The task is to find the pressure at which the volume per atom of SiCO4 (Cmmm) reaches 7.413 Å³, within 0.020 Å³. Calculations with PBE+D3(BJ) in Quantum ESPRESSO answer this. Calculations are available only at 0, 1, 2 and 3 GPa.

A first calculation at 0 GPa yields 7.731 Å³. A result that is too high calls for a change of setting. The change is chosen because pressure lowers the volume per atom. 1 GPa is taken next. It yields 7.617 Å³. By a straight line through the last two results, the target lies at about 2.8 GPa. Of the available settings, 3 GPa is nearest. It yields 7.426 Å³. The tolerance is met. The search took three runs in total.